Task: find which of 12 crystals of space group Imm2 has a maximum zone-centre phonon frequency without LO shift of 240.7 cm⁻¹, within 2.0 cm⁻¹. The maximum zone-centre phonon frequency without LO shift is calculated for one candidate at a time, with EAM in LAMMPS 22 Jul 2025. The candidates and their volume per atom, as found in earlier calculations, are as follows.

```
candidate,volume per atom (Å³)
CoNiCu,11.259
FeNiPd,12.628
CoNi2Pt2,12.396
Ni3Pd,12.130
FeNiPt,11.929
Co3Pd,12.184
Co3NiCu,11.228
Co2NiCu2,11.323
FeNi2Pt2,12.370
FeCoNi,11.199
Ni2PdPt2,13.303
CoPt,12.905
```

Earlier results for crystals of space group Imm2 show that a larger volume per atom mostly goes with a lower maximum zone-centre phonon frequency without LO shift. This guides the choice. CoNiCu is calculated first and gives 266.1 cm⁻¹. Too high. Next is a crystal with a larger volume per atom: Ni3Pd, at 12.130 Å³. It gives 289.6 cm⁻¹. Ni3Pd went the wrong way. So the volume per atom is not all that counts. We go on. Since the value exceeds the target, the next candidate should have a larger volume per atom. The calculation for Ni2PdPt2, whose volume per atom is 13.303 Å³, gives 240.4 cm⁻¹. This is the crystal in question, and the search is done.